Looking through films that contain arsenic for a given minimum direct gap

We have 11 films that contain arsenic and want one whose minimum direct gap is 2.59 eV, plus or minus 0.07 eV. One candidate at a time, we calculate it with PBE in Quantum ESPRESSO. Earlier calculations give us the mean nearest-neighbour distance for each candidate. They are collected here:

```
candidate	crystal structure	film	mean nearest-neighbour distance (Å)
Al2SbAs(11-20)	P3m1	6.3 Å	2.5139
BiAsO4(001)	I4_1/a	11.9 Å	1.8523
Al3Ga2As5(11-20)	R3m	8.1 Å	2.4633
AlGaSbAs(11-20)	P3m1	10.6 Å	2.5377
Ga3AsPN(11-20)	P3m1	5.6 Å	2.1689
Ga2SbAs(110)	–	9 Å, As at the surface	2.5627
GaInAsP(010)	Cm	10.3 Å	2.4499
Y4CdAs4S(11-20)	R3m	6.8 Å	2.6841
PbSbAsO6(11-20)	P312	10.4 Å	1.9350
Al2Ga3As3P2(11-20)	R3m	8.0 Å	2.4089
In5Sb2As3(100)	Imm2	6.8 Å	2.7107
```

The choice is guided by earlier results for films that contain arsenic, in which a larger mean nearest-neighbour distance mostly came with a smaller minimum direct gap.

So we try Al2Ga3As3P2(11-20) first, and the minimum direct gap is 1.52 eV.

The value is below the target, so we move to PbSbAsO6(11-20), with its smaller mean nearest-neighbour distance of 1.9350 Å. It gives 2.43 eV.

We're under the target, so the next candidate should have a smaller mean nearest-neighbour distance. BiAsO4(001) has 1.8523 Å, and it comes out at 2.62 eV.

This result falls within the tolerance, which makes this crystal the one being looked for.